Among 10 crystals of space group R3m, we calculate the effective electron mass of one candidate at a time with revTPSS in VASP 6.6.1, looking for one within 0.020 mₑ of 0.248 mₑ. These calculations start from structures that had already been relaxed with another method, PBE. The minimum direct gap of every candidate is known from previous calculations. Here they are:

```
candidate,minimum direct gap (eV)
Sc3GaInN5,1.78
AlGaSbAs,0.46
Si9Ge5,0.90
Sc3InBN5,1.60
Sn4SeS7,1.08
GaBP2,1.25
Zn7Te5Se2,0.71
Cd6HgTe7,0.39
YSc3InN5,1.36
Al2AsP,2.23
```

Previous results give us a rule of thumb for crystals of space group R3m. When their minimum direct gap is larger, their effective electron mass is mostly larger too, and this guides the choice. Sn4SeS7 goes first, and its effective electron mass comes out at 0.430 mₑ. The value lies above the target. A crystal with a smaller minimum direct gap should help, so AlGaSbAs (0.46 eV) is next, giving 0.079 mₑ. The linear estimate from the last two results is a minimum direct gap of about 0.76 eV. That makes Zn7Te5Se2, with 0.71 eV, the nearest remaining match, and it gives 0.103 mₑ. That is too low, so the next pick has a larger minimum direct gap: Si9Ge5, at 0.90 eV. It gives 0.259 mₑ. That matches the target of 0.248 mₑ, so this crystal is the one the search was after.